This part of the work searches over share of H replaced by I for LiH (rock salt) until its density matches 4.67 g/cm³ to within 0.20 g/cm³, using LDA calculations in Quantum ESPRESSO. Runs are only possible at 0, 25, 50, 75 and 100 %.

We started at 50 % and got 3.08 g/cm³. Since the value is too low and one run can't show the direction, we checked 100 % as well, which gives 4.55 g/cm³. With that inside the tolerance, we can stop. The search used two runs altogether.